Tuning the mean nearest-neighbour distance of ZnCdTe2 (P-4m2) through the biaxial strain in the (001) plane

The aim of this part of the work was to locate the biaxial strain in the (001) plane for which the mean nearest-neighbour distance of ZnCdTe2 (P-4m2) equals 2.7241 Å within a tolerance of 0.0009 Å. The calculations were carried out with SevenNet-0 in SevenNet. Since runs are possible only at -3, -2, -1 and 0 %, the answer is restricted to these values.

The search started from 0 %, which gives a value of 2.7367 Å.

It is known that stretching a crystal usually moves its atoms apart. As the current result was too high, this pointed to -2 % as the next setting, and the run there gave 2.7244 Å.

The result is thus within the tolerance, and the search concluded after two runs in total.